# Screening point defects in crystals that contain titanium for a set substitution energy

The task is to find, among 10 point defects in crystals that contain titanium, a crystal with a substitution energy of 1.37 eV give or take 0.20 eV. We work through the candidates one by one, using SevenNet-l3i5+D3(BJ) in SevenNet. Earlier calculations provide the change in volume per atom of every candidate, as listed here.

| candidate | crystal structure | defect | change in volume (%) |
|---|---|---|---|
| TiSnS4 | P3m1 | Ga-doped, cell of 24 atoms | −2.8 |
| BaTiO3 | Amm2 | F-doped, cell of 30 atoms | −0.1 |
| ZrTiPb2O6 | Pmm2 | Cl-doped, cell of 40 atoms | 2.7 |
| TiSi3O8 | Immm | N-doped, cell of 36 atoms | 1.2 |
| HfTi3O8 | Cm | Nb-doped, cell of 36 atoms | 1.2 |
| HfTiS4 | P3m1 | In-doped, cell of 24 atoms | 2.7 |
| SrTiO3 | cubic perovskite | Br-doped, cell of 40 atoms | 4.1 |
| HfTiCl8 | P2 | Se-doped, cell of 30 atoms | −0.5 |
| TiSnSe4 | P3m1 | As-doped, cell of 24 atoms | −0.5 |
| ZrHf2TiO8 | Pmm2 | F-doped, cell of 24 atoms | 0.6 |

Earlier results show that, for point defects in crystals that contain titanium, the substitution energy is mostly higher where the change in volume per atom is larger. This is the rule we use to pick candidates.

Our first calculation is for Cl-doped ZrTiPb2O6, with a result of 1.84 eV. The value lies above the target, so we turn to N-doped TiSi3O8, whose change in volume per atom of 1.2 % is smaller. It comes out at 4.77 eV. Here the rule of thumb did not hold, since N-doped TiSi3O8 moved the result away from the target. The change in volume per atom is only part of the picture, and the search continues. We are too high, which points to a crystal with a smaller change in volume per atom. With −2.8 %, Ga-doped TiSnS4 fits, and it gives 0.08 eV. The result is below the target. We therefore move to a larger change in volume per atom and try As-doped TiSnSe4 (−0.5 %), which gives 1.33 eV. This crystal matches the target of 1.37 eV, so the search ends after four runs.